The task is to find, among 9 germanium-doped crystals, a crystal with a maximum gap near the Fermi level of 1.746 eV, within 0.100 eV. The maximum gap near the Fermi level is computed for one candidate after another, using PBE in VASP.

Earlier calculations give the distance to the site's neighbours of each candidate. The table below lists these values.

| candidate | crystal structure | defect | mean distance to neighbours (Å) |
|---|---|---|---|
| AlInAs2 | R3m | Ge-doped, −1.2% biaxial strain in the (0001) plane, cell of 28 atoms | 2.54 |
| AlBN2 | P3m1 | Ge-doped, cell of 36 atoms | 1.94 |
| Al3InAs4 | P-43m | Ge-doped, cell of 32 atoms | 2.58 |
| B6As | R-3m | Ge-doped, cell of 28 atoms | 2.12 |
| Al4Sb2AsP | R3m | Ge-doped, cell of 32 atoms | 2.49 |
| Si | diamond | Ge-doped, cell of 54 atoms | 2.41 |
| AlGaIn2O6 | R3 | Ge-doped, cell of 40 atoms | 1.98 |
| K3Au3Sb2 | R-3m | Ge-doped, cell of 32 atoms | 2.48 |
| LiPF6 | R-3 | Ge-doped, +3% biaxial strain in the (0001) plane, cell of 32 atoms | 1.82 |

For germanium-doped crystals, earlier results link the distance to the site's neighbours to the maximum gap near the Fermi level. A larger distance to the site's neighbours mostly comes with a smaller maximum gap near the Fermi level. The search follows this trend.

A first calculation for Ge-doped LiPF6 yields a maximum gap near the Fermi level of 6.718 eV. Too high. Next comes Ge-doped AlInAs2, with a larger distance to the site's neighbours of 2.54 Å. It yields 0.225 eV. A linear estimate from the last two results suggests a distance to the site's neighbours of about 2.37 Å. Among those left, Ge-doped Si is nearest, at 2.41 Å. Its result is 0.606 eV. The linear estimate gives a distance to the site's neighbours of 2.02 Å. The best match left is Ge-doped AlGaIn2O6, at 1.98 Å. The calculation gives 1.747 eV. The result agrees with the target 1.746 eV within the tolerance. The search ends with this crystal after four runs.